### Finding the shear strain between [0001] and [1-100] that gives ScGa2InO6 (P-3m1) a set effective hole mass

Using LDA in CP2K, we searched for the shear strain between [0001] and [1-100] giving an effective hole mass of 1.788 mₑ for ScGa2InO6 (P-3m1), to within 0.020 mₑ. Structural relaxation had been done separately, with PBE. Runs were possible only at 0, +1.5, +3 and +4.5 %.

We started at 0 %, which gave 2.109 mₑ.

With the first run at one end of the range and its value too high, the remaining settings all lay on one side. We ran +1.5 % next and obtained 2.076 mₑ.

The previous step fell short, so +3 %, further along, came next. It gave 1.932 mₑ.

A linear estimate from the last two runs put the target near +4.5 %, so we ran at +4.5 %, the closest setting available. It gave 1.785 mₑ.

This was within the tolerance, and the search ended after four runs.